## Matching a wanted electron affinity within a set of films with (001) faces

Which of 10 films with (001) faces has an electron affinity of 2.3 eV, within 0.1 eV? The electron affinity is calculated for one candidate at a time, with PBE in VASP 6.6.1.

Earlier calculations report the band gap for all candidates. The values are collected in the following table.

```
candidate      crystal structure                     film  band gap (eV)
LiAlO2(001)             P4_12_12                    9.4 Å            3.8
Ti3Se2O4(001)                  –   7 Å, Se at the surface            0.6
NaSb(001)                 P2_1/c                   16.7 Å            0.7
TaNO(001)                 P2_1/c                    5.2 Å            1.8
RbBiO2(001)                 C2/c                    7.6 Å            2.1
LiH(001)               rock salt                   10.1 Å            2.3
MgCdS2(001)                    –  10 Å, Cd at the surface            0.4
ZnP2(001)                 P2_1/c                    3.7 Å            0.9
SnSe2(001)                 Fd-3m                   11.1 Å            0.3
K3BrCl2(001)                Immm                    6.9 Å            3.9
```

For films with (001) faces, earlier results link the band gap and the electron affinity. A larger band gap mostly means a smaller electron affinity. The choice of candidates follows this rule. The search begins with NaSb(001). Its electron affinity is 2.8 eV. Since the value is too high, we move to a larger band gap. The candidate is ZnP2(001) (0.9 eV), which gives 4.5 eV. Against the rule of thumb, ZnP2(001) gives a value further from the target. The band gap does not tell the whole story. We continue. Since the value is too high, we move to a larger band gap. The candidate is LiH(001) (2.3 eV), which gives 1.7 eV. A linear estimate from the last two results gives a band gap of about 2.0 eV. The closest remaining candidate is RbBiO2(001), at 2.1 eV. It gives 2.3 eV. This matches the target of 2.3 eV. The search stops with this crystal.